The aim is to find the biaxial strain in the (001) plane at which the density of NaBr (rock salt) reaches 3.392 g/cm³, within 0.010 g/cm³. Calculations with PBE+D3(BJ) in CP2K 2026.2 are used. Calculations are available only at -3.6, -2.4, -1.2 and 0 %.

The run at 0 % comes first and gives 3.330 g/cm³. The value so far is too low. Since stretching a crystal usually lowers its density, the next setting is −1.2 %, which gives 3.397 g/cm³.

With the target of 3.392 g/cm³ met within tolerance, no further run is needed. The search took two runs. Between the runs, the interpolated setting for exactly 3.392 g/cm³ is about −1.11 %.